For K2Te (antifluorite) I looked for the pressure that gives a minimum direct gap of 3.23 eV, accepting a deviation of up to 0.03 eV. The calculations were done with r2SCAN in GPAW. My runs are limited to 0, 1, 2, 3 and 4 GPa.

My first setting was 1 GPa, which gives 2.84 eV.

The result lies below the target. To see which way the value moves, I made a second run at 0 GPa. It comes out at 2.68 eV.

A straight line through the last two runs reaches the target at about 3.4 GPa. The nearest available setting is 3 GPa, which gives 3.11 eV.

From the last two runs, a linear estimate points to about 3.8 GPa, so I chose 4 GPa as the nearest available setting. It gives 3.22 eV.

This value is acceptable, and I stopped the search.